Which of 12 crystals that contain scandium reaches a band gap of 2.867 eV, within 0.100 eV? Candidates are calculated one after another with PBEsol in VASP 6.6.1.

Each candidate's mean atomic mass is known in advance:

| candidate | structure | mean atomic mass (u) |
|---|---|---|
| KScIrO4 | I4mm | 48.6 |
| ScZrAl | P3m1 | 54.4 |
| Y2Sc2GaN5 | R3m | 40.7 |
| Sc4AlGa3N8 | Cm | 33.0 |
| ScNiSb | half-Heusler | 75.1 |
| ScIn3Cd2O8 | R-3m | 53.0 |
| Sc3TlC | Pm-3m | 70.3 |
| LiScNCl | R3m | 25.3 |
| BaScIO2 | Cmcm | 68.2 |
| ScTi3Ru4 | Im-3m | 74.1 |
| ScN | P4_2/mnm | 29.5 |
| ScAl4Ga2InO12 | Pm | 30.0 |

Earlier results for crystals that contain scandium show that those with a higher mean atomic mass mostly have a smaller band gap. This guides the choice of the next candidate.

The search starts with ScZrAl: band gap is 0.000 eV.

The value is too low. LiScNCl, whose mean atomic mass is lower at 25.3 u, gives 3.500 eV.

The last two results, joined by a straight line, point to a mean atomic mass of about 30.6 u. Next is ScAl4Ga2InO12 (30.0 u): 2.895 eV.

With this result inside the tolerance, this crystal is the answer. The search ends.